The aim is to find, among 11 crystals that contain potassium, a crystal whose minimum direct gap equals 4.860 eV to within 0.200 eV. Candidates are evaluated successively by vdW-DF2 calculations with SIESTA 5.4.2. For every candidate, the mean atomic mass is available beforehand and is summarized in the table.

```
candidate           mean atomic mass (u)
K5NaSe3 (P-62m)                       51
KCl (rock salt)                       37
K2O (antifluorite)                    31
RbKZn2F6 (Fm-3m)                      37
RbKCa2F6 (Fm-3m)                      32
K5NaS3 (P-62m)                        35
KClO3 (P2_1/m)                        25
K3Sb (P6_3/mmc)                       60
RbKCd2F6 (Fm-3m)                      46
RbKMg2F6 (Fm-3m)                      29
KBrO3 (P2_1/m)                        33
```

Among crystals that contain potassium, previous calculations indicate that a higher mean atomic mass generally accompanies a smaller minimum direct gap, and the selection is made accordingly. The search starts with RbKCa2F6, which gives 6.042 eV. The result being too high, the search proceeds to KCl, whose mean atomic mass of 37 u is higher. It returns 4.863 eV. The target is reached by KCl, which gives 4.863 eV, after two runs in total.